### Looking through crystals that contain indium for the Debye temperature we are after

Take 9 crystals that contain indium. We look for a Debye temperature of 165.86 K, with a tolerance of 4.00 K. We calculate one crystal after another with r2SCAN+D3(BJ) in GPAW 26.7.0.

First, the known values. Earlier calculations give each candidate's mean nearest-neighbour distance, as listed here.

| candidate | structure | mean nearest-neighbour distance (Å) |
|---|---|---|
| GaIn3Sb2P2 | Amm2 | 2.56 |
| InP | zinc blende | 2.54 |
| InP | wurtzite | 2.54 |
| LiInS2 | I-42d | 2.43 |
| GaIn3P4 | Amm2 | 2.45 |
| LiInTe2 | I-42d | 2.75 |
| AlIn3Sb4 | Pmm2 | 2.74 |
| AlGaInP3 | P3m1 | 2.39 |
| AlIn3As4 | Pmm2 | 2.54 |

We can lean on earlier results for crystals that contain indium. In those, the Debye temperature is mostly lower where the mean nearest-neighbour distance is larger. So we pick candidates with that in mind. The search begins with GaIn3P4. Its Debye temperature is 331.10 K. The result is too high, so the next mean nearest-neighbour distance should be larger. AlIn3Sb4 has 2.74 Å. It gives 224.40 K. That is too high. So we want a crystal whose mean nearest-neighbour distance is larger. We take LiInTe2, with a mean nearest-neighbour distance of 2.75 Å. It gives 164.10 K. This is close enough to 165.86 K. So this crystal is the one we wanted.